# The volume per atom of BAs (zinc blende) as a function of the pressure

We determine, through calculations with PBE in the unnamed plane-wave code, the pressure at which the volume per atom of BAs (zinc blende) equals 10.5 Å³ within 0.2 Å³. Because the runs could be performed only at -2, -1, 0, 0.7, 15, 30, 50, 75 and 100 GPa, the search for the wanted value is restricted to these settings.

The first run, at 0 GPa, gives 13.9 Å³. The value so far was too high. Because pressure lowers the volume per atom, the next run used 0.7 GPa, which gave 13.8 Å³. From the last two runs, a linear estimate puts the target at roughly 23.80 GPa. At 30 GPa, the closest setting available, the result is 11.8 Å³.

Drawing a straight line through the last two results places the target near 49.05 GPa. The run at 50 GPa, the nearest possible setting, gives 11.0 Å³. Continuing in the same direction, a run at 75 GPa gives 10.2 Å³, since the last step had not gone far enough. The search ended without a match. The target of 10.5 Å³ lies between the results for 50 GPa and 75 GPa, which are adjacent among the available settings, yet both miss it by more than the tolerance. The nearest result is 10.2 Å³, for 75 GPa, and linear interpolation places the target at about 65.62 GPa.